Which of 15 crystals that contain arsenic has a maximum zone-centre phonon frequency without LO shift of 858 cm⁻¹, within 10 cm⁻¹? I calculate the maximum zone-centre phonon frequency without LO shift with PBE in the unnamed plane-wave code, one candidate at a time. The table gives the volume per atom of each candidate, taken from earlier calculations.

| candidate | structure | volume per atom (Å³) |
|---|---|---|
| Ga6Sb3As2P | P31m | 26.29 |
| GaInAsN | I2_12_12_1 | 19.41 |
| Al2GaAsP2 | Imm2 | 21.74 |
| GaInAs2 | P-4m2 | 26.57 |
| In4CdAs4O | R3m | 27.18 |
| InBAsP | P-4m2 | 19.38 |
| Al3SbAs2 | Pm | 25.57 |
| GaB2Sb2As | P3m1 | 20.19 |
| AgAsO3 | C2/c | 15.86 |
| In4SbAs2P | Amm2 | 30.45 |
| Ga2AsP | P3m1 | 22.23 |
| RbHg2AsSe | I-4m2 | 35.65 |
| In2AsP | I-42d | 27.98 |
| In5AsP4 | R3m | 27.05 |
| GaAgAsCl | I2_12_12_1 | 26.34 |

Earlier results for crystals that contain arsenic show that those with a larger volume per atom mostly have a smaller value of maximum zone-centre phonon frequency without LO shift. I use this to choose the next candidate. For Ga2AsP, the first candidate, the maximum zone-centre phonon frequency without LO shift comes out as 353 cm⁻¹. That is too low, so I take a crystal with a smaller volume per atom next: AgAsO3, whose volume per atom is 15.86 Å³. It gives 851 cm⁻¹. That matches the target of 858 cm⁻¹ within the tolerance, and I stop after two runs.